At which strain along [001] under uniaxial stress does the mean nearest-neighbour distance of TiW3 (P2/m) reach 2.693 Å, within 0.002 Å? To answer this I ran calculations with PBE in CP2K 2026.2. Runs are possible only at the following settings: -1.5, -0.75, 0, +0.75 and +1.5 %.

The first run, at 0 %, gave 2.721 Å. It is known that stretching a crystal usually moves its atoms apart. As the value was too high, the next run used -1.5 %, and the result was 2.694 Å. As this is within the tolerance, no further runs were needed. The search took two runs in total.